### In search of the right biaxial strain in the (001) plane: the band gap of SnSiO4 (Cmmm)

Calculations with WC, performed in FLEUR, are used to locate the biaxial strain in the (001) plane at which SnSiO4 (Cmmm) has a band gap of 1.81 eV, within 0.02 eV. Before these calculations, the structures were relaxed with a different method, PBEsol. Calculations are available only at the following settings: 0, +0.8, +1.6 and +2.4 %.

Starting at +1.6 % gives a value of 1.88 eV. This is too high, and a single run does not show which way to go, so a second run is made at +2.4 %. It gives 1.77 eV. No setting met the target. The results at +1.6 % and +2.4 %, which are neighbouring settings, bracket 1.81 eV, yet neither lies within the tolerance. The closer of the two is +2.4 %, at 1.77 eV, and a straight-line interpolation between them reaches the target near +2.11 %.